### The minimum direct gap of TaNbO5 (I4mm) as a function of pressure

Using VASP 6.6.1 with PBEsol, we search for the pressure giving TaNbO5 (I4mm) a minimum direct gap of 1.37 eV, within 0.01 eV. Only the settings 0, 2, 4, 6 and 8 GPa are available for runs.

A first run at 0 GPa returns 1.26 eV. Because the first run already sat at one end of the range and came out too low, the search can only move to one side. With 4 GPa, the result is 1.33 eV. Drawing a straight line through the last two points puts the target near 6.3 GPa. We run the closest available setting, 6 GPa, and get 1.37 eV. The target of 1.37 eV is thus met within the tolerance after three runs.

All runs, in the sequence in which they were carried out, are collected here.

```
pressure (GPa)  minimum direct gap (eV)
0                                  1.26
4                                  1.33
6                                  1.37
```